## Finding a crystal with a target density among crystals that contain silicon

The aim is to find, among 13 crystals that contain silicon, a crystal whose density is 6.28 g/cm³ to within 0.10 g/cm³. The density was computed with PBEsol in VASP 6.6.1, one candidate at a time.

For all candidates, the mean atomic mass is already known. The values are given in the following table.

| candidate | structure | mean atomic mass (u) |
|---|---|---|
| TiSiS4 | Cmmm | 34.0 |
| HfSi2Ge3Sn2O16 | Pmm2 | 39.4 |
| Ba6SiGeO10 | I-42m | 60.3 |
| WSiGe2O8 | Cmm2 | 40.4 |
| ZrVSiGe | Pmm2 | 60.7 |
| Li2ZrSiO5 | P4/nmm | 23.7 |
| MoSiC2 | P3m1 | 37.0 |
| YTaSi2O8 | I-4 | 37.8 |
| TaNb3Si4C8 | I-4m2 | 41.8 |
| Co2NiRu2Si10 | Cm | 44.0 |
| TaNbSiC | Pmm2 | 78.5 |
| Ag2SiF6 | Fm-3m | 39.8 |
| SnSiO4 | Pmmm | 35.1 |

The choice is guided by earlier results for crystals that contain silicon: those with a higher mean atomic mass mostly also have a higher density.

A first calculation for Li2ZrSiO5 gives 3.61 g/cm³. This is too low, so the next candidate should have a higher mean atomic mass. We chose Co2NiRu2Si10, with a mean atomic mass of 44.0 u, which gives 5.44 g/cm³. The result falls short of the target, which points to a crystal with a higher mean atomic mass. For Ba6SiGeO10, with 60.3 u, the value is 5.93 g/cm³. The value lies below the target. A crystal with a higher mean atomic mass is therefore next: ZrVSiGe, whose mean atomic mass is 60.7 u. It gives 6.32 g/cm³. The search is complete: this is the crystal being looked for.